The question is which of 13 crystals that contain aluminium reaches an effective hole mass of 0.71 mₑ, with a tolerance of 0.06 mₑ. Candidates are calculated individually with r2SCAN in VASP.

For each candidate, the band gap from earlier calculations is given below.

```
candidate,band gap (eV)
Al3InSbAsP2 (Pm),1.1
AlIn3As2P2 (P1),1.1
LaYAl2O6 (P-3m1),4.2
SrHfAl2O6 (P4/mmm),2.6
Al2GaInN4 (P3m1),1.5
Al2GaN3 (Immm),3.4
Al4Sb2AsP (Pm),0.8
Al2TeS2 (I4_1md),3.1
AlGa2N3 (P6_3mc),3.0
Al4GaAs3P2 (I-4m2),1.8
AlAgSeS (Cc),2.1
AlGaInAs3 (Cm),1.0
Al5SbAsP3 (R3m),0.4
```

Earlier results for crystals that contain aluminium show that those with a larger band gap mostly have a larger effective hole mass. This guides the choice of the next candidate.

The first candidate is Al2TeS2, with an effective hole mass of 1.76 mₑ. The value exceeds the target, so the search moves to a smaller band gap. Al4Sb2AsP, at 0.8 eV, gives 0.24 mₑ. Fitting a straight line to the last two points gives a target band gap near 1.5 eV. Al2GaInN4, with 1.5 eV, is the nearest candidate left and gives 0.69 mₑ. This is within the tolerance. The search ends after three runs with this crystal.